Among 9 crystals of space group P-1, one with a minimum direct gap of 0.700 eV (tolerance 0.100 eV) is sought. Each candidate is calculated in turn at the PBEsol level in GPAW 26.7.0. Values of formation energy for each candidate, from earlier calculations, are listed below.

| candidate | formation energy (eV/atom) |
|---|---|
| Fe2SbAsS2 | -0.5344 |
| Si4GeSn | 0.0542 |
| Ca2MgSb2H4O10 | -1.8413 |
| Ca2MgP2H4O10 | -2.3191 |
| Li2TiZnH8 | -0.2092 |
| Ca2MgAs2H4O10 | -1.9069 |
| In8SiGeO16 | -1.6449 |
| Ca2MgBi2H4O10 | -1.6062 |
| VCdAsO6 | -1.6090 |

Among crystals of space group P-1, a higher formation energy has mostly been found together with a smaller minimum direct gap in earlier results. This trend is used to select candidates.

1. For Li2TiZnH8, the first candidate, the calculated minimum direct gap is 1.184 eV.
2. Since the value is above the target, Si4GeSn is chosen next for its higher formation energy of 0.0542 eV/atom. It yields 0.796 eV.

This meets the target of 0.700 eV, so the search ends with this crystal after two runs.